At which biaxial strain in the (110) plane does PbTiO3 (I4/m) have a minimum direct gap of 2.511 eV? A deviation of up to 0.007 eV is accepted. The search uses PBE calculations run in the unnamed code. The set of accessible settings is limited to -2.25, -1.5, -0.75 and 0 %.

The first setting is 0 %. It yields 2.422 eV.

Run 1 used the outermost setting. The value was below the target. Settings past this end do not exist. The search therefore continues inward with -1.5 %. This run gives 2.491 eV.

Drawing a straight line through the last two runs puts the target at about -1.93 %. The run is made at -2.25 %, as close as possible. It gives 2.525 eV.

Between -2.25 % and -1.5 % there is no further setting. Their results enclose the target of 2.511 eV. Each result is outside the tolerance. The nearest is -2.25 %. It gives 2.525 eV. The target would be reached at about -1.94 % on a straight line.